### Looking through crystals that contain silicon for a given band gap

This entry searches 11 crystals that contain silicon for one with a band gap of 3.4 eV, allowing 0.1 eV. I calculate candidates in turn with mBJ, using VASP. Structural relaxation was done beforehand with PBE.

The candidates and their known mean atomic masses are:

```json
[
  {"candidate": "SiGeO4 (P2_1)", "mean atomic mass (u)": 27},
  {"candidate": "MgSiN2 (R-3m)", "mean atomic mass (u)": 20},
  {"candidate": "Si2Ge3PbN8 (Pm)", "mean atomic mass (u)": 42},
  {"candidate": "Si3Sn (Fmm2)", "mean atomic mass (u)": 51},
  {"candidate": "Si2GeN4 (Pm)", "mean atomic mass (u)": 26},
  {"candidate": "Si3Ge3N8 (Imm2)", "mean atomic mass (u)": 30},
  {"candidate": "HfTiSi2O8 (I-4m2)", "mean atomic mass (u)": 34},
  {"candidate": "ZrHfSi2O8 (I-4m2)", "mean atomic mass (u)": 38},
  {"candidate": "SiS2 (I-42d)", "mean atomic mass (u)": 31},
  {"candidate": "SiGe3O8 (P2)", "mean atomic mass (u)": 31},
  {"candidate": "TiSi2O6 (C2)", "mean atomic mass (u)": 22}
]
```

For crystals that contain silicon, those whose mean atomic mass is higher have mostly had a band gap that is smaller, according to earlier results. That guides which candidate comes next. Starting with SiGe3O8, the band gap is 3.9 eV. That is too high, so the next candidate should have a higher mean atomic mass: HfTiSi2O8, with 34 u. It gives 3.4 eV. The search is complete after two runs, since this crystal is the one that was looked for.